In this example we have 12 crystals that contain arsenic and want to find one whose band gap is 1.914 eV, within 0.050 eV. The band gap is calculated for one candidate at a time, using G0W0@PBEsol in VASP 6.6.1. For these calculations we started from crystal structures that had been relaxed with r2SCAN.

For each candidate the mean atomic mass is known in advance, as the following table shows.

```
candidate          mean atomic mass (u)
KSnAs (P6_3mc)                     77.6
Al2Ga4As3P3 (P1)                   54.2
AlInAs2 (P-4m2)                    72.9
GaAlAs2 (P3m1)                     61.6
In4AsP3 (Pm)                       78.4
Ga2AsP (P-4m2)                     61.3
GaBAs2 (P-4m2)                     57.6
Ga2In2AsP3 (Amm2)                  67.1
AlInBAs3 (Cm)                      62.9
Ag3AsS4 (I-42m)                    65.8
Na3AsS4 (I-42m)                    34.0
Al3GaAs3P (R3m)                    50.8
```

A helpful pattern comes from earlier results for crystals that contain arsenic: when the mean atomic mass is higher, the band gap is mostly smaller. We use this to decide where to look. A first calculation for GaBAs2 gives 1.041 eV. This is too low, so we next try a crystal with a lower mean atomic mass: Al3GaAs3P, whose mean atomic mass is 50.8 u. It gives 1.820 eV. Since the result is too low, the next candidate should have a lower mean atomic mass. Na3AsS4, at 34.0 u, gives 4.223 eV. At this point the search has come to an end without a match. Judging from the results so far and the rule that guided the search, the crystal we are looking for should have a mean atomic mass between 34.0 u and 50.8 u. However, none of the candidates we have not yet tried falls in that range, so there is nothing left to test. The closest result we obtained was that of Al3GaAs3P, at 1.820 eV, after three runs in total.